The question addressed here is at which pressure the lattice parameter a of Li2HfF6 (P-31m) equals 4.888 Å to within 0.010 Å. Calculations with PBEsol in the unnamed code are used to answer it. The available runs are restricted to the settings 0, 3, 6 and 9 GPa.

The search starts at 9 GPa, where the result is 4.766 Å. The last value was too low. Because pressure usually shortens the lattice parameters, the search continued at 3 GPa, where the value is 4.887 Å. With 4.887 Å at 3 GPa, the target of 4.888 Å is met. In total, two runs were needed.